At which pressure does Nb5Si3 (I4/mcm) reach a density of 7.42 g/cm³, within 0.02 g/cm³? We answer that by running PBEsol calculations in the unnamed code. Keep in mind that the choices are -2, -1, 0, 0.3, 0.7, 1.5, 3, 5, 7.5 and 10 GPa. We can't do a run at any other setting.

The first run, at 0.3 GPa, gives 7.21 g/cm³. We know that pressure raises the density. With the current value too low, the sensible next step is 7.5 GPa, and that gives 7.45 g/cm³.

With the target between the runs at 0.3 GPa and 7.5 GPa, 3 GPa is the natural next step. It gives 7.30 g/cm³. Somewhere between 3 GPa and 7.5 GPa is where we want to be. At 5 GPa, which lies in that range, we get 7.37 g/cm³. At this point there's nothing left to try: 5 GPa and 7.5 GPa are neighbours, 7.42 g/cm³ lies between their results, and both are outside the tolerance. The nearer one is 7.5 GPa, giving 7.45 g/cm³. A linear estimate places the target at about 6.56 GPa.